Finding the biaxial strain in the (001) plane at which ZrHfNb2N4 (Pmm2) reaches a target volume per atom

The volume per atom of ZrHfNb2N4 (Pmm2) depends on the biaxial strain in the (001) plane. Using PBEsol in VASP, we search for the setting that brings it to 10.960 Å³, within 0.030 Å³. Each run must use one of the following settings: -2, -1, 0, +1 and +2 %.

At −2 %, the calculation yields 10.681 Å³. Because the current value is too low and stretching a crystal usually gives it more volume, the setting is moved accordingly. The run at −1 % gives 10.829 Å³. From the last two runs, a linear estimate gives about −0.1 %. The next run is made at 0 %, the setting closest to it, with the result 10.976 Å³. Since this is within the tolerance, the search is complete.